The task is to find, among 9 crystals that contain aluminium, a crystal with a Drude plasma energy of 3.45 eV, within 0.10 eV. Candidates are calculated one after another with PBEsol in GPAW 26.7.0.

For each candidate, the Fermi velocity has already been calculated. These values are collected in the following table.

<table>
<tr><th>candidate</th><th>mean Fermi velocity (×10⁵ m/s)</th></tr>
<tr><td>AlCoAg (I4mm)</td><td>4.181</td></tr>
<tr><td>AlCo2Mo (P4/mmm)</td><td>3.789</td></tr>
<tr><td>Al2RhIr (Heusler)</td><td>4.426</td></tr>
<tr><td>Al3Ag (I4/mmm)</td><td>13.306</td></tr>
<tr><td>AlCuAu2 (I-4m2)</td><td>9.329</td></tr>
<tr><td>LiAl2Ir (Heusler)</td><td>7.793</td></tr>
<tr><td>TiAl (P4/mmm)</td><td>3.736</td></tr>
<tr><td>AlAg (Pmmn)</td><td>9.302</td></tr>
<tr><td>LaZnAl (P-6m2)</td><td>3.133</td></tr>
</table>

Since earlier results for crystals that contain aluminium show that a higher Fermi velocity mostly comes with a higher Drude plasma energy, the candidates are chosen with this in mind.

The first candidate is LiAl2Ir, and its Drude plasma energy comes out as 7.08 eV. Too high. We move to a lower Fermi velocity and take LaZnAl, whose Fermi velocity is 3.133 ×10⁵ m/s. The result is 3.49 eV. With this value the target of 3.45 eV is met within the tolerance, and this crystal is taken as the one sought.